Search for La2HfPbO6 (R-3): at what pressure is the mean nearest-neighbour distance equal to 2.155 Å, within 0.002 Å? Each run is an r2SCAN calculation in the unnamed code. Runs are available only at 0, 1.5, 3 and 6 GPa.

The search starts at 0 GPa. The result is 2.188 Å. The value is too high, and pressure usually brings the atoms closer together. So 1.5 GPa comes next. It gives 2.179 Å. A linear estimate from the last two runs puts the target at about 5.5 GPa. The next run is at 6 GPa, the nearest setting. Result: 2.156 Å. That is close enough to 2.155 Å. Search done after three runs.